### Looking for a target maximum zone-centre phonon frequency without LO shift among crystals that contain lanthanum

Take 12 crystals that contain lanthanum. We're looking for a maximum zone-centre phonon frequency without LO shift of 273.44 cm⁻¹, to within 20.00 cm⁻¹. We compute one candidate at a time, with PET-OMat-S in UPET.

The table below shows the volume per atom for each candidate. We have these from earlier calculations.

<table>
<tr><th>candidate</th><th>volume per atom (Å³)</th></tr>
<tr><td>LaMn4In8 (I4/mmm)</td><td>19.308</td></tr>
<tr><td>Ca2LaFeO6 (R-3)</td><td>13.655</td></tr>
<tr><td>LaMnTlMoO6 (F-43m)</td><td>13.478</td></tr>
<tr><td>LaPtBi (half-Heusler)</td><td>28.210</td></tr>
<tr><td>La2VAlO6 (P4/mmm)</td><td>11.756</td></tr>
<tr><td>LiLaPbP2 (Pmmm)</td><td>22.245</td></tr>
<tr><td>NaLaSbI (P4/mmm)</td><td>35.210</td></tr>
<tr><td>LaScAl2N4 (R-3m)</td><td>11.414</td></tr>
<tr><td>BaLa3Sb3S (P-6m2)</td><td>40.011</td></tr>
<tr><td>LaOs3Si2 (P6/mmm)</td><td>17.088</td></tr>
<tr><td>La2YScO6 (P4/mmm)</td><td>14.808</td></tr>
<tr><td>LaGaAs (I-4m2)</td><td>24.214</td></tr>
</table>

Earlier results for crystals that contain lanthanum show a pattern. Those with a larger volume per atom mostly have a lower maximum zone-centre phonon frequency without LO shift. We use that to pick the next candidate.

We start with NaLaSbI. Its maximum zone-centre phonon frequency without LO shift comes out at 118.72 cm⁻¹. Below target. Next is LaPtBi, whose volume per atom is smaller, at 28.210 Å³. We get 127.66 cm⁻¹. That's below the target. We go for a smaller volume per atom: LiLaPbP2, with 22.245 Å³. Result: 341.78 cm⁻¹. A linear estimate from the last two results says: volume per atom near 24.149 Å³. The nearest candidate left is LaGaAs, with 24.214 Å³. Result: 218.52 cm⁻¹. Here is where the search stands after four runs. Going by the results and the rule that guided us, the crystal we want should have a volume per atom between 22.245 Å³ and 24.214 Å³. No candidate left to try sits in that window. The closest result was for LaGaAs, with 218.52 cm⁻¹.